Question: at which pressure does the change in volume per atom of Mg4HfSiO8 (C2/m) reach -7.87 %, within 0.30 %? Answered by calculations with r2SCAN in VASP 6.6.1. Only the settings 4, 8, 12 and 16 GPa are available for calculation.

At 12 GPa, the first run gives -6.25 %. The value is too high. One run does not give the direction, so a second run follows at 8 GPa: -4.40 %.

By a straight line through the last two points, the target lies at about 15.5 GPa. Next run at 16 GPa, the nearest possible setting, gives -7.94 %. That meets the target of -7.87 % within the tolerance, so no further run is needed.